Calculations with PBEsol in SIESTA 5.4.2 are used to identify the pressure that brings the minimum direct gap of NaCl (rock salt) to 5.603 eV, within 0.040 eV. Only the settings 0, 2, 4 and 6 GPa are accessible to calculation.

A first calculation is carried out at 6 GPa and returns 5.788 eV. The search began at the edge of the range of settings, where the computed value proved too high. All remaining candidates lie on a single side, and among them 2 GPa is examined next, with a result of 5.349 eV.

According to a linear estimate from the last two runs, the target lies at about 4.3 GPa. The calculation is carried out at 4 GPa, the nearest available setting, and produces 5.580 eV. The value falls within the accepted tolerance, which brings the search to an end after three runs.